Question: which of 11 crystals that contain tellurium has a band gap of 2.018 eV, within 0.100 eV? The band gap is calculated with GLLB-SC in GPAW, one candidate at a time. The crystal structures come from an earlier relaxation with PBE.

The table lists the mean atomic mass of all candidates, known beforehand.

<table>
<tr><th>candidate</th><th>mean atomic mass (u)</th></tr>
<tr><td>Zn3Te2Se (I-4m2)</td><td>88</td></tr>
<tr><td>Mg3Te2Se (P3m1)</td><td>68</td></tr>
<tr><td>Zn4TeSe2S (I-4)</td><td>72</td></tr>
<tr><td>Ba6GeTeN2 (P-6m2)</td><td>105</td></tr>
<tr><td>Zn2TeSe (Pmn2_1)</td><td>84</td></tr>
<tr><td>Ga2TeS2 (I4_1md)</td><td>66</td></tr>
<tr><td>Ge5Te3SeS (Cm)</td><td>86</td></tr>
<tr><td>Zn2TeS (P3m1)</td><td>73</td></tr>
<tr><td>TeO3 (R-3c)</td><td>44</td></tr>
<tr><td>Na2Bi2TeS3 (Cm)</td><td>86</td></tr>
<tr><td>Tl2CdGeTe4 (I-42m)</td><td>138</td></tr>
</table>

For crystals that contain tellurium, earlier results indicate that the band gap is mostly smaller where the mean atomic mass is higher. The search uses this to decide which candidate to try. Run 1 is Ba6GeTeN2. Its band gap comes out as 1.104 eV. This is too low. The next candidate is Zn2TeSe, whose mean atomic mass is lower, at 84 u. It gives 1.362 eV. Below the target. A lower mean atomic mass is needed, so Mg3Te2Se comes next, with 68 u. Its result is 3.776 eV. This is too high. The next candidate is Zn2TeS, whose mean atomic mass is higher, at 73 u. It gives 0.773 eV. Too low, so the search moves to a lower mean atomic mass. Zn4TeSe2S has 72 u and gives 2.080 eV. This crystal meets the target. Done.